### Tuning the density of PtTeS (P3m1) by pressure

The question is at what pressure the density of PtTeS (P3m1) reaches 9.610 g/cm³, to within 0.010 g/cm³. It is answered by calculations with r2SCAN+D3(BJ) in VASP. We can run at 0, 0.5, 1 and 1.5 GPa and at no other settings.

We begin at 0 GPa, which gives 9.441 g/cm³. 1 GPa was chosen next because pressure raises the density and the last value was too low. It comes out at 9.616 g/cm³. This meets the target of 9.610 g/cm³ to within the tolerance, and the search ends.